Our goal here is an in-plane stress of −2.501 GPa for NbRuPb2O6 (P4/mmm), within 0.500 GPa. We vary the biaxial strain in the (001) plane and calculate each setting with MACE-MPA-0 in MACE. The settings we can actually compute are -2, -1, +1 and +2 %, and that is the full list.

Running first at +2 %, we get 4.784 GPa. Right now we are too high. Here the physics helps: more stretching needs more tensile stress. That points us to −1 %, which gives −2.694 GPa. This one lands close enough to −2.501 GPa, inside the tolerance, and the search ends.